# Locating, among films that contain indium, a crystal of given surface energy

Among 12 films that contain indium, I looked for one with a surface energy of 0.735 J/m² within 0.020 J/m², calculating the surface energy with PBEsol in VASP for one candidate at a time.

Earlier calculations provide the mean nearest-neighbour distance for each of the candidates. These values are collected in the table below.

```json
[
  {"candidate": "GaInSb2(100)", "crystal structure": "Pmn2_1", "film": "4.4 Å", "mean nearest-neighbour distance (Å)": 2.65},
  {"candidate": "InPb(010)", "crystal structure": "C2/m", "film": "10.3 Å", "mean nearest-neighbour distance (Å)": 3.25},
  {"candidate": "InAlN2(100)", "crystal structure": "Pmn2_1", "film": "6.6 Å", "mean nearest-neighbour distance (Å)": 1.90},
  {"candidate": "InS(010)", "crystal structure": "Pnnm", "film": "21.4 Å", "mean nearest-neighbour distance (Å)": 2.54},
  {"candidate": "MgInBr3(001)", "crystal structure": "Pnma", "film": "22.7 Å", "mean nearest-neighbour distance (Å)": 2.73},
  {"candidate": "Al2GaInP4(11-20)", "crystal structure": "P3m1", "film": "7.8 Å", "mean nearest-neighbour distance (Å)": 2.35},
  {"candidate": "AlGaIn3P5(11-20)", "crystal structure": "R3m", "film": "4.0 Å", "mean nearest-neighbour distance (Å)": 2.37},
  {"candidate": "InCuO2(11-20)", "crystal structure": "P6_3/mmc", "film": "8.3 Å", "mean nearest-neighbour distance (Å)": 1.89},
  {"candidate": "Ga2In2As3P(010)", "crystal structure": "Cm", "film": "4.1 Å", "mean nearest-neighbour distance (Å)": 2.41},
  {"candidate": "In4AuPdSb4(010)", "crystal structure": "C222", "film": "11.8 Å", "mean nearest-neighbour distance (Å)": 2.80},
  {"candidate": "InAgGe2O6(11-20)", "crystal structure": "R-3", "film": "5.2 Å", "mean nearest-neighbour distance (Å)": 1.86},
  {"candidate": "Ga2InAs2P(11-20)", "crystal structure": "P3m1", "film": "6.1 Å", "mean nearest-neighbour distance (Å)": 2.43}
]
```

Among films that contain indium, a larger mean nearest-neighbour distance has in earlier calculations mostly gone together with a lower surface energy, and I relied on this to choose the next candidate.

I began with In4AuPdSb4(010) and found a surface energy of 0.412 J/m². The result lies below the target, which calls for a smaller mean nearest-neighbour distance. I took Ga2InAs2P(11-20), at 2.43 Å, and its calculation gave 0.651 J/m². Drawing a straight line through the two most recent points, I expect the target at a mean nearest-neighbour distance of roughly 2.30 Å. I therefore calculated Al2GaInP4(11-20), whose mean nearest-neighbour distance of 2.35 Å is the closest left, and obtained 0.736 J/m². With this result inside the tolerance, I identified this crystal as the one sought.